## Finding the strain along [111] under uniaxial stress at which Cu (fcc) has a desired product of resistivity and mean free path

The aim was to find the strain along [111] under uniaxial stress at which Cu (fcc) attained a product of resistivity and mean free path of 6.540 ×10⁻¹⁶ Ω m² within 0.005 ×10⁻¹⁶ Ω m². Calculations were performed with LDA (VWN) in FLEUR. The crystal structures had been relaxed with PBEsol before these calculations. Only the settings 0, +1, +2 and +3 % were available for the calculations.

At 0 %, the initial run resulted in 6.506 ×10⁻¹⁶ Ω m². Since the opening run at an outermost setting fell short of the target, the search continued on the one remaining side, with +1 %, which yielded 6.543 ×10⁻¹⁶ Ω m². This value fell within the tolerance, so the search was concluded after two runs.